Screening crystals that contain aluminium by effective electron mass

This memo tracks a search through 11 crystals that contain aluminium for an effective electron mass of 3.380 mₑ, within 0.040 mₑ. Each candidate is run separately with PW91 in SIESTA 5.4.2.

From earlier calculations, the candidates have the following values of minimum direct gap:

```
candidate           minimum direct gap (eV)
Sc5Al2N7 (I-4m2)                        2.1
LaAlBi2O6 (R3)                          2.8
Sc2AlBiO6 (R32)                         1.6
AlInB2N4 (P3m1)                         0.9
ScAlO3 (R3c)                            4.8
AlAgPt3O8 (R3m)                         1.0
ScAlBi2O6 (R3)                          2.8
BaZrAl2O6 (P4/mmm)                      2.1
Al4Ga2As5P (Cm)                         1.1
AlGaInN3 (P3m1)                         0.7
AlInO3 (R3m)                            2.1
```

Earlier results for crystals that contain aluminium show that a larger minimum direct gap mostly goes with a larger effective electron mass. We use that to guide the choice.

First up is AlGaInN3, with an effective electron mass of 0.119 mₑ.

We fell short, so the next pick has a larger minimum direct gap. That is ScAlO3, with 4.8 eV, giving 3.362 mₑ.

This crystal fits the requirement, which wraps up the search after two runs.